On the strain along [110] under uniaxial stress required for a given transverse strain of Pd8PI (P-4)

The question considered here is which strain along [110] under uniaxial stress gives Pd8PI (P-4) a transverse strain of 0.78 %, to within 0.08 %. It is answered with PBE calculations carried out in CP2K 2026.2. The set of settings at which calculations were possible is limited to -2, -1, +1 and +2 %.

At +2 %, the initial run yields -0.75 %. At this stage the result is too low. It is known that a crystal that is stretched in one direction usually shrinks across it, and the search therefore moves to -1 %. This setting gives 0.39 %. A linear estimate from the last two runs places the target near -2.0 %. The closest setting that can be used is -2 %, and there the value is 0.80 %. This value meets the target of 0.78 % within the tolerance, so no further runs are required.